The aim is to identify, from 14 crystals that contain boron, a crystal whose product of resistivity and mean free path equals 10.246 ×10⁻¹⁶ Ω m² with a tolerance of 0.600 ×10⁻¹⁶ Ω m². Candidates are calculated one after another with PBE in Quantum ESPRESSO. The table below gives the volume per atom of each candidate, taken from previous calculations.

| candidate | structure | volume per atom (Å³) |
|---|---|---|
| MgScB4 | Immm | 9.86 |
| AlB2 | P6/mmm | 8.57 |
| MgHfB4 | Immm | 9.85 |
| FeB | Cmcm | 8.01 |
| YB2 | P6/mmm | 12.09 |
| CrB2 | P6/mmm | 7.67 |
| VB2 | P6/mmm | 7.83 |
| MgB2 | P6/mmm | 9.60 |
| NiB | Cmcm | 8.08 |
| ZrTiB4 | Immm | 9.48 |
| HfB2 | P6/mmm | 9.97 |
| TaB2 | P6/mmm | 9.21 |
| ZrB | rock salt | 14.75 |
| ScB2 | P6/mmm | 10.03 |

Earlier results for crystals that contain boron indicate that those with a larger volume per atom mostly also have a larger product of resistivity and mean free path, and this trend guides the choice of candidates.

The first candidate, TaB2, gives a product of resistivity and mean free path of 5.821 ×10⁻¹⁶ Ω m².

Since the result lies below the target, the next candidate should have a larger volume per atom. The choice is ScB2 (10.03 Å³), giving 9.989 ×10⁻¹⁶ Ω m².

This crystal therefore meets the criterion of 10.246 ×10⁻¹⁶ Ω m², and the search concludes after two runs.